# Selecting from crystals of the NiAs type by transverse speed of sound

Calculations with PBEsol in the unnamed plane-wave code are used to find which of 12 crystals of the NiAs type has a transverse speed of sound of 1.159 km/s to within 0.100 km/s, treating one candidate at a time. The volume per atom of each candidate is known from earlier calculations and is listed below.

```json
[
  {"candidate": "HfN", "volume per atom (Å³)": 11.4},
  {"candidate": "MgTe", "volume per atom (Å³)": 25.8},
  {"candidate": "ZrSi", "volume per atom (Å³)": 20.1},
  {"candidate": "AuPb", "volume per atom (Å³)": 24.8},
  {"candidate": "InSn", "volume per atom (Å³)": 28.3},
  {"candidate": "IrPb", "volume per atom (Å³)": 20.7},
  {"candidate": "ThSi", "volume per atom (Å³)": 27.2},
  {"candidate": "NbCu", "volume per atom (Å³)": 16.0},
  {"candidate": "LaI", "volume per atom (Å³)": 31.3},
  {"candidate": "NbC", "volume per atom (Å³)": 11.0},
  {"candidate": "NbAs", "volume per atom (Å³)": 17.3},
  {"candidate": "ZrSe", "volume per atom (Å³)": 19.3}
]
```

Among crystals of the NiAs type, earlier results indicate that a larger volume per atom mostly goes with a lower transverse speed of sound. The search uses this as a guide. The first candidate is IrPb, with a calculated transverse speed of sound of 1.760 km/s. Since the value exceeds the target, the next candidate should have a larger volume per atom. The calculation for AuPb, whose volume per atom is 24.8 Å³, gives 1.137 km/s. The result matches the target of 1.159 km/s within the tolerance, so this crystal is the one sought, found after two runs.